Target: shear modulus of 58 GPa ± 2 GPa among 12 crystals that contain aluminium. Candidates are calculated one by one with PET-OMat-S in UPET 0.3.1. From earlier calculations, the formation energy of each candidate is known:

\begin{tabular}{lr}
\hline
candidate & formation energy (eV/atom) \\
\hline
TiTaAlMo (F-43m) & -0.218 \\
Al2Ga4Sb3P3 (Pm) & -0.238 \\
Al4NiCu2Ru (Pmmm) & -0.473 \\
AlGaPN (Pmc2\_1) & -0.570 \\
Al4SbAsP2 (R3m) & -0.416 \\
MgAl4As4Se (R3m) & -0.607 \\
YAl2GaN4 (P-42m) & -1.064 \\
Al4Sn (R-3m) & 0.130 \\
Al5Bi2Sb3 (R3m) & -0.041 \\
MnAlNiPd (P4mm) & -0.455 \\
TiAl4Ni (Amm2) & -0.382 \\
Al5Sb3As2 (I-4m2) & -0.253 \\
\hline
\end{tabular}

Among crystals that contain aluminium, a higher formation energy has mostly gone with a lower shear modulus in earlier results. The search uses this to pick candidates.

Al4SbAsP2 is calculated first and gives 36 GPa. The result is too low. Moving to a lower formation energy, MgAl4As4Se at −0.607 eV/atom gives 33 GPa. MgAl4As4Se does not follow the trend in formation energy and moves away from the target. Proceeding with the remaining candidates. To bring the value up, YAl2GaN4 is chosen for its lower formation energy (−1.064 eV/atom). Result: 58 GPa. The result is close enough to 58 GPa, and the search ends with this crystal.